The question was at which biaxial strain in the (001) plane the density of Na2S (antifluorite) would reach 1.858 g/cm³, within 0.004 g/cm³, and we answered it with PBE calculations in GPAW. Only the settings -1.6, -0.8, 0, +0.8 and +1.6 % are admissible for the calculations.

At +0.8 %, the starting point, the calculation gave 1.815 g/cm³. At this point the value was too low. We knew that stretching a crystal usually lowers its density, so we moved to 0 %, which gave 1.835 g/cm³.

Joining the last two results with a straight line pointed to about -0.92 % for the target. The run at -0.8 %, the nearest available setting, gave 1.856 g/cm³. That fell inside the tolerance, and we were done after three runs.